A series of LDA (VWN) calculations with FLEUR was used to identify the strain along [11-20] under uniaxial stress at which the minimum direct gap of BN (P6_3/mmc) comes to 3.34 eV, within 0.01 eV. The crystal structures had previously been relaxed with rev-vdW-DF2. Calculations are available only at the following settings: -2, -1, 0, +1 and +2 %.

The first setting, -1 %, gives a value of 3.45 eV. This is too high, and since the direction of change is not yet known, a second run was made at +1 %. It gives 3.38 eV. A linear estimate from the last two results places the target near +2.1 %. At the closest available setting, +2 %, we obtain 3.35 eV. With the target of 3.34 eV reproduced within the tolerance, the search is complete.